Which thickness of a film with (11-20) faces yields the wanted ionisation energy in AlInAs2 (R3m)

The goal is the thickness of a film with (11-20) faces at which AlInAs2 (R3m) has an ionisation energy of 5.110 eV, to within 0.010 eV. Each run uses PBEsol in VASP. Runs are possible only at 4.2, 6.2, 8.3 and 10.4 Å.

We start at 8.3 Å and get 5.165 eV. That is too high. One run does not show which way to go, so we try 10.4 Å. This gives 5.104 eV. This meets the target, 5.110 eV, within the tolerance. The search took two runs.